Among 11 crystals that contain carbon, one with an electron–phonon coupling constant of 0.56, within 0.01, is sought. The electron–phonon coupling constant is calculated for one candidate at a time at the PBEsol level with the unnamed code.

The following table lists the candidates together with their Drude plasma energy, taken from earlier calculations.

```
candidate  structure  Drude plasma energy (eV)
ZrMoC         I4_1md                      2.75
Hf3C2N        I4/mmm                      5.68
VWC           Pmn2_1                      4.83
Ta3MoC2         P3m1                      4.18
TiMo2CN2       P-6m2                      2.83
TiTaCN           R3m                      6.84
HfTiC2        P4/mmm                      3.49
ZrTaCN           R3m                      6.78
ZrTi2C3        P-3m1                      3.48
ZrNbC2        P4/mmm                      5.92
ZrHfCN        P4/mmm                      6.25
```

Candidates are selected on the basis that, for crystals that contain carbon, earlier results mostly link a higher Drude plasma energy with a larger electron–phonon coupling constant.

The first candidate, ZrTi2C3, yields an electron–phonon coupling constant of 0.20. A higher Drude plasma energy is sought next because the value is too low, and TiTaCN, with a Drude plasma energy of 6.84 eV, gives 0.55. The target of 0.56 is thus met by this crystal, and no further candidates were examined.